Which of 12 crystals that contain bismuth has a degree of spin polarisation near the Fermi level of 53 %, within 3 %? The degree of spin polarisation near the Fermi level is calculated with r2SCAN in VASP, one candidate at a time. The structures used here were relaxed with PBE in advance. Known mean atomic mass of the candidates:

```
candidate,structure,mean atomic mass (u)
SrCrPbBiSe6,F-43m,103.0
TiCuBi,P6_3/mmc,106.8
TiFe2BiO6,R3,46.5
Sr2RuBiO6,P4/mmm,58.1
SmCuBiO4,I4mm,69.6
La2TiBiO6,P4/mmm,63.1
Mn2BiSb,P-6m2,110.2
Al2RuBiO6,R3,46.0
Sc2RuBiO6,R3,49.6
FeRuBi2O6,C2/m,67.1
BaSrCrBiSe6,F-43m,96.0
InCoAu2Bi,P3m1,155.3
```

For crystals that contain bismuth, earlier results link a higher mean atomic mass to a lower degree of spin polarisation near the Fermi level in most cases. The choice follows this rule.

For InCoAu2Bi, the first candidate, the degree of spin polarisation near the Fermi level is 35 %. The result lies below the target, so Mn2BiSb is tried next, as its mean atomic mass is lower (110.2 u). It gives 5 %. Contrary to the rule of thumb, the result for Mn2BiSb moved away from the target, which shows that mean atomic mass is not all that counts. Being below the target, the result points to a crystal with a lower mean atomic mass. For La2TiBiO6, with 63.1 u, the calculation gives 55 %. This is within the tolerance, and the search stops at this crystal after three runs.